Among 13 crystals that contain oxygen, one with a band gap of 3.9 eV, within 0.2 eV, is to be found. Candidates are calculated one by one with HSE06 in the unnamed plane-wave code. The table below lists the candidates with their mean atomic mass, which is already known.

```
candidate  structure  mean atomic mass (u)
Sr2SO         P4/mmm                 55.82
BaTiO3           R3m                 46.64
PbO           P4/nmm                111.60
ZnAl2O4       spinel                 26.19
GeO2          rutile                 34.88
MgO        rock salt                 20.15
Gd2O3          P-3m1                 72.50
CuO               Cc                 39.77
MgO           P6_3mc                 20.15
ZrO2        P4_2/nmc                 41.07
SiO2          P3_121                 20.03
LiAlO2          R-3m                 16.48
SiO2          P6_422                 20.03
```

Among crystals that contain oxygen, a higher mean atomic mass mostly goes with a smaller band gap, according to earlier results. This helps us choose the next candidate.

The first candidate is MgO (P6_3mc), and its band gap comes out as 5.2 eV. Since the value is too high, we look for a higher mean atomic mass. GeO2, at 34.88 u, gives 3.8 eV. That matches the target of 3.9 eV, and the search is complete.